# Searching over pressure for a target basal-plane Drude plasma energy in Sn (I4_1/amd)

The task is to find the pressure at which Sn (I4_1/amd) has a basal-plane Drude plasma energy of 9.620 eV. A result within 0.010 eV counts. We use PBEsol in Quantum ESPRESSO. The available settings are 0, 1, 2 and 3 GPa. No values in between can be computed here.

We start at 0 GPa. The result is 9.483 eV. We started at the extreme setting. The value was too low. So we can only move in one direction, and 1 GPa comes next. It gives 9.558 eV.

Draw a straight line through the last two runs. It reaches the target at about 1.8 GPa. The nearest available setting is 2 GPa. It gives 9.627 eV. This is close enough to the target of 9.620 eV. We stop here.